Which of 9 nitrogen vacancies has a defect formation energy of 1.687 eV, within 0.100 eV? To answer this, the defect formation energy is computed for each candidate in turn, with r2SCAN in VASP. Earlier calculations give the following values of maximum shift of a host atom for the candidates.

```json
[
  {"candidate": "GaIn3AsN3", "crystal structure": "P3m1", "defect": "N vacancy (next to 4 In), cell of 31 atoms", "max. shift of a host atom (Å)": 0.748},
  {"candidate": "AlIn2N3", "crystal structure": "P3m1", "defect": "N vacancy (site 2 of 6), cell of 35 atoms", "max. shift of a host atom (Å)": 0.147},
  {"candidate": "RuMoN2", "crystal structure": "P6_3/mmc", "defect": "N vacancy, cell of 31 atoms", "max. shift of a host atom (Å)": 0.182},
  {"candidate": "Sc5Al3N8", "crystal structure": "P-6m2", "defect": "N vacancy (site 2 of 5), cell of 47 atoms", "max. shift of a host atom (Å)": 0.147},
  {"candidate": "HfTiN", "crystal structure": "Cmmm", "defect": "N vacancy (next to 2 Hf and 4 Ti), cell of 23 atoms", "max. shift of a host atom (Å)": 0.100},
  {"candidate": "ScInN2", "crystal structure": "Pmm2", "defect": "N vacancy (site 2 of 6), cell of 23 atoms", "max. shift of a host atom (Å)": 0.120},
  {"candidate": "YSc2InN4", "crystal structure": "P2/m", "defect": "N vacancy (next to 2 In, 3 Sc and 1 Y), cell of 31 atoms", "max. shift of a host atom (Å)": 0.140},
  {"candidate": "Sc3InN4", "crystal structure": "Pmmm", "defect": "N vacancy (site 1 of 3), cell of 31 atoms", "max. shift of a host atom (Å)": 0.089},
  {"candidate": "HfTi2N3", "crystal structure": "P-3m1", "defect": "N vacancy (next to 6 Ti), cell of 23 atoms", "max. shift of a host atom (Å)": 0.067}
]
```

In selecting candidates, use was made of the observation that nitrogen vacancies with a larger maximum shift of a host atom mostly have a lower defect formation energy, according to earlier results. The N vacancy in RuMoN2 is calculated first and gives −0.077 eV. Since the result is too low, the N vacancy in Sc3InN4 is chosen next for its smaller maximum shift of a host atom of 0.089 Å. Its calculated value is 4.503 eV. This result is too high, so a crystal with a larger maximum shift of a host atom is taken next: the N vacancy in AlIn2N3, with 0.147 Å. It gives 1.737 eV. Its value lies within the tolerance, and it is thus the crystal sought.